This search goes through 14 crystals of space group Pmm2 one at a time, calculating the minimum optical phonon frequency with PET-OMat-S in UPET 0.3.1, until one reaches 139 cm⁻¹ within 3 cm⁻¹.

From earlier calculations, the candidates have the following bulk moduli:

```
candidate,bulk modulus (GPa)
Ta3NbSi4,172.7
Mn2CrCo,227.9
CuIrMo2,239.8
MnFe2Pd7Pt2,156.7
ZrWN2,299.3
MnNiPd2,142.9
Ni5PdSn2,159.7
ZnRuB4,202.8
InNiCuSn,78.9
BaTiTe2H2,53.8
ScCuTeS,35.0
TiAlNi6,182.3
Co2NiAg,149.7
HfVW2Si4,176.1
```

Going by earlier results for crystals of space group Pmm2, candidates with a higher bulk modulus should mostly have a higher minimum optical phonon frequency, so the choice is made on that basis. The search starts with ScCuTeS, giving 87 cm⁻¹. The result is below the target, so we moved to MnNiPd2, whose bulk modulus is higher at 142.9 GPa. It gives 116 cm⁻¹. From the last two runs, a linear estimate points to a bulk modulus of about 228.5 GPa. Mn2CrCo, with 227.9 GPa, is closest among the rest and yields 140 cm⁻¹. This meets the target of 139 cm⁻¹, so it is the crystal in question.